The Debye temperature of InP (zinc blende) is to be brought to 209 K, within 5 K, by adjusting the share of P replaced by Sb. Each run is a PBEsol calculation in VASP 6.6.1. Calculations are available at the following settings only: 0, 25, 50, 75 and 100 %.

The first calculation, at 50 %, yields 230 K.

The result lies above the target. To learn which way to go, a second calculation is made at 100 %, giving 193 K.

From the last two runs, a linear estimate puts the target at about 78 %. At 75 %, the nearest setting to this, the result is 211 K.

That result lies within the tolerance, and the search is complete.